A bulk modulus of 52.57 GPa, within 2.00 GPa, is the target of this search among 15 crystals of space group I-4m2 that contain phosphorus. For each candidate, the bulk modulus is obtained from a separate PET-OMAD-S calculation in UPET.

The formation energy of each candidate, known from earlier calculations, is listed below.

```
candidate	formation energy (eV/atom)
Ga3SbP2	-0.261
B7PN6	-1.043
Ga2In3P5	-0.262
In2BBi2P	0.323
Al3Sb2P	-0.217
Al2BAsP2	-0.236
Al2GaAsP2	-0.459
Ga3AsP2	-0.367
AlB2SbP2	-0.037
Al5AsP4	-0.538
Al2GaP2N	-0.605
In3SbP2	-0.126
Al2InAsP2	-0.393
Ga3BiP2	-0.174
Ga5SbAs2P2	-0.281
```

The choice of candidates is guided by earlier results for crystals of space group I-4m2 that contain phosphorus, in which a higher formation energy mostly goes with a lower bulk modulus.

1. The first candidate is Al5AsP4, for which a bulk modulus of 79.64 GPa is obtained.
2. The last result exceeds the target. A candidate with a higher formation energy is therefore calculated: Al2InAsP2 (-0.393 eV/atom), which yields 71.47 GPa.
3. A linear estimate from the last two results places the target near a formation energy of -0.058 eV/atom. The closest remaining candidate is AlB2SbP2, at -0.037 eV/atom, which yields 107.07 GPa.
4. The calculation of AlB2SbP2 does not follow the rule of thumb, as the result moved away from the target. Other factors besides the formation energy are thus involved, and the search continues. A higher formation energy is sought in the next candidate because the last result lies above the target. This leads to In2BBi2P, with 0.323 eV/atom, which gives 53.73 GPa.

This crystal is therefore accepted as the one looked for, and the search is concluded.